### Setting the biaxial strain in the (100) plane to reach a chosen minimum direct gap in Ba2TaBiO6 (Pmm2)

For Ba2TaBiO6 (Pmm2), we search for the biaxial strain in the (100) plane that brings the minimum direct gap to 3.14 eV. A result within 0.01 eV counts as a match. The method is HSE06@PBE, and the program is GPAW 26.7.0. The structures used here come from an earlier relaxation with PBE. The runs are limited to 0, +1.5, +3 and +4.5 %.

The first run is at 0 %. It gives 3.39 eV. The search started at one end of the range, and the result was too high. That leaves only the settings on one side. I chose +3 % for the next run. The result was 3.23 eV. The last two runs give a linear estimate of about +4.7 %. The nearest available setting is +4.5 %. It gives 3.14 eV. This is within the tolerance of the target, so the search ends.